### Picking one crystal from crystals of space group Fm-3m that contain oxygen by its minimum direct gap

Among 11 crystals of space group Fm-3m that contain oxygen, one with a minimum direct gap of 3.30 eV, within 0.07 eV, is sought. Each candidate gets its own WC calculation in SIESTA. Each candidate and its volume per atom, computed earlier:

| candidate | volume per atom (Å³) |
|---|---|
| Sr2TiPbO6 | 13.5 |
| Ba2HfTiO6 | 13.5 |
| Ba2LaAsO6 | 14.9 |
| BaCaSn2O6 | 13.8 |
| Ba2ZrSnO6 | 14.5 |
| Sr2ZrHfO6 | 14.0 |
| Ba2TiSiO6 | 11.7 |
| Sr2ZrTiO6 | 12.9 |
| BaSrHf2O6 | 14.1 |
| BaSrTi2O6 | 12.3 |
| Ca2TiPbO6 | 13.1 |

The choice follows earlier results for crystals of space group Fm-3m that contain oxygen: those with a larger volume per atom mostly have a larger minimum direct gap as well. Starting with BaSrTi2O6: 1.76 eV. Since the value is too low, BaCaSn2O6 is tried next for its larger volume per atom of 13.8 Å³. It gives 0.66 eV. Against the rule of thumb, BaCaSn2O6 moved the result away from the target. So the volume per atom is not the only factor. Searching on. Since the value is too low, Ba2LaAsO6 is tried next for its larger volume per atom of 14.9 Å³. It gives 3.33 eV. Found after three runs: this crystal is within the tolerance of the target value.